We go through 12 crystals that contain cadmium one at a time, computing the volume per atom with PET-OMAD-S in UPET 0.3.1, until one lands within 0.50 Å³ of 30.19 Å³. Each candidate comes with a known mean atomic mass, as follows:

| candidate | mean atomic mass (u) |
|---|---|
| Cd5Se4S (I-4m2) | 91.0 |
| CdSeO3 (Pnma) | 47.9 |
| CdZnS2 (P3m1) | 60.5 |
| MgCd2Se3 (Cmc2_1) | 81.0 |
| Cd4HgSe4S (R3m) | 99.8 |
| Mg2CdAsCl3 (P4/mmm) | 48.9 |
| La2CdPtGe2 (P-6m2) | 121.8 |
| MgCd2Te3 (Imm2) | 105.3 |
| Cd3HgTe4 (P-43m) | 131.0 |
| BeCd2SeS2 (Imm2) | 62.8 |
| MgCd2Te2S (I-4m2) | 89.4 |
| BeCd2Se3 (I-4m2) | 78.5 |

Among crystals that contain cadmium, a higher mean atomic mass mostly goes with a larger volume per atom, according to earlier results. The search uses this to pick candidates.

1. MgCd2Te3 goes first, with a volume per atom of 33.94 Å³.
2. That is too high, so we move to a crystal with a lower mean atomic mass: MgCd2Te2S, at 89.4 u. It gives 30.48 Å³.

The result meets the target of 30.19 Å³, so this crystal is the answer.